Calculations with optB88-vdW in CP2K 2026.2 are used to identify, among 11 crystals of the CdI2 type, a crystal with an elastic constant C12 of 16.5 GPa, within 4.0 GPa. Candidates are taken one at a time.

The mean nearest-neighbour distance of each candidate, known from earlier calculations, is listed in the following table.

| candidate | mean nearest-neighbour distance (Å) |
|---|---|
| LiAu2 | 2.70 |
| HfTe2 | 2.91 |
| SiO2 | 1.81 |
| TiSe2 | 2.57 |
| SiS2 | 2.33 |
| SnSe2 | 2.78 |
| HfS2 | 2.54 |
| ZrSe2 | 2.72 |
| SnS2 | 2.63 |
| PtS2 | 2.42 |
| SiSe2 | 2.51 |

In selecting candidates, use was made of the observation that crystals of the CdI2 type with a larger mean nearest-neighbour distance mostly have a lower elastic constant C12, according to earlier results.

SiO2 is calculated first and gives 117.2 GPa. The value exceeds the target. The next candidate therefore has a larger mean nearest-neighbour distance: SnS2, at 2.63 Å, which gives 31.7 GPa. A linear estimate based on the two most recent results suggests a mean nearest-neighbour distance near 2.78 Å. Calculated next is SnSe2, the nearest remaining at 2.78 Å, giving 26.0 GPa. To lower the result, a candidate with a larger mean nearest-neighbour distance is selected: HfTe2 (2.91 Å), giving 17.0 GPa. As the result lies within the tolerance, the search ended with this crystal.